The task is to find the strain along [1-100] under uniaxial stress at which WSeS (P-3m1) has a uniaxial stress of -2.9 GPa. A result within 0.5 GPa counts. We use PBE+D3(BJ) in GPAW. The available settings are -2.4, -1.2, +1.2 and +2.4 %. No values in between can be computed here.

Our starting point is +1.2 %. There the value is 2.5 GPa. We are too high at the moment. Recall that more stretching needs more tensile stress. This points us to -1.2 %, which gives -2.7 GPa. This is within the tolerance, and the search ends. In total we made two runs.